At which biaxial strain in the (111) plane does the in-plane stress of AlPt3 (Cu3Au type) come to −8.6 GPa, to within 0.8 GPa? This question is addressed through PET-MAD-S 1.6 calculations carried out in UPET. Only the settings -2, -1, +1 and +2 % are open to calculation in the present work.

The initial run was made at +1 % and produced 3.7 GPa.

It is established that more stretching needs more tensile stress. Given that the value so far is too high, the next setting to examine is −2 %, and its result is −8.8 GPa. This lies within the tolerance of the target, and the search is concluded after two runs.